Calculations with TPSS in VASP 6.6.1 are made one candidate at a time, to find which of 10 crystals of two elements has a maximum zone-centre phonon frequency without LO shift of 342.30 cm⁻¹, within 10.00 cm⁻¹.

Previous calculations supply the volume per atom for all of the candidates, collected here.

| candidate | structure | volume per atom (Å³) |
|---|---|---|
| CrSi2 | P6_422 | 11.593 |
| GaAs | zinc blende | 23.313 |
| Al2Pd | antifluorite | 17.242 |
| BAs | zinc blende | 13.903 |
| InAs | zinc blende | 29.274 |
| PbSe | rock salt | 29.771 |
| GaSb | zinc blende | 29.396 |
| Mg2Ge | antifluorite | 21.677 |
| InN | rock salt | 12.867 |
| Al2Ru | I4/mmm | 13.829 |

Among crystals of two elements, a larger volume per atom has mostly gone together with a lower maximum zone-centre phonon frequency without LO shift in earlier results, and that pattern guides the search.

1. A calculation for GaSb opens the search and yields 210.06 cm⁻¹.
2. Below the target, then. Next in line is GaAs, chosen for its smaller volume per atom of 23.313 Å³, and it gives 253.60 cm⁻¹.
3. Since the value is below the target, Mg2Ge follows, its volume per atom of 21.677 Å³ being smaller. It returns 253.98 cm⁻¹.
4. To bring the value up, a crystal with a smaller volume per atom is chosen: Al2Pd, at 17.242 Å³. It gives 278.63 cm⁻¹.
5. To bring the value up, a crystal with a smaller volume per atom is chosen: BAs, at 13.903 Å³. It gives 682.55 cm⁻¹.

In the end, no crystal turned up. Between 13.903 Å³ and 17.242 Å³ is where the volume per atom of the sought crystal ought to fall, according to both the rule behind the search and the values obtained so far, but every candidate not yet tried lies outside that band. The best near miss was Al2Pd, at 278.63 cm⁻¹.